## Picking one of the films with (001) faces by its ionisation energy

The goal is an ionisation energy of 5.235 eV, within 0.200 eV. The candidates are 11 films with (001) faces. We compute them one by one using r2SCAN in the unnamed code. First, the known values. Earlier calculations give each candidate's band gap, as listed here.

| candidate | crystal structure | film | band gap (eV) |
|---|---|---|---|
| ScN(001) | rock salt | 8.9 Å | 0.45 |
| ZrTiO4(001) | P2/c | 7.6 Å | 2.86 |
| HfTiO4(001) | P2/c | 10.3 Å | 2.65 |
| NaIO4(001) | I4_1/a | 5.7 Å | 3.14 |
| ZrO2(001) | Pnma | 9.7 Å | 4.49 |
| ZrHfO4(001) | P-42_1m | 12.9 Å | 4.15 |
| MoPbO4(001) | I4_1/a | 6.0 Å | 3.45 |
| BaO(001) | rock salt | 5.5 Å | 2.24 |
| Na2Be2O3(001) | P2_1/c | 9.8 Å | 3.69 |
| SiGe(001) | C2/c | 7.2 Å, H-capped | 1.20 |
| GeO2(001) | P4_12_12 | 14.4 Å | 2.79 |

Among films with (001) faces, earlier results link the two properties. A larger band gap mostly comes with a higher ionisation energy. That guides the next choice.

Take ZrTiO4(001) first. It gives 6.380 eV. Above target. We go to BaO(001), with its smaller band gap of 2.24 eV, and get 3.047 eV. A linear estimate from the last two points says the band gap should be about 2.65 eV. The closest remaining candidate is HfTiO4(001), with 2.65 eV. Its result is 6.291 eV. Let me write down the range: 2.24 eV to 2.65 eV. That is where the band gap of the crystal we want should fall, given the rule and the results so far. Next to it go the untried candidates. None of them fits inside the range. The search closes after three runs, with HfTiO4(001) nearest at 6.291 eV.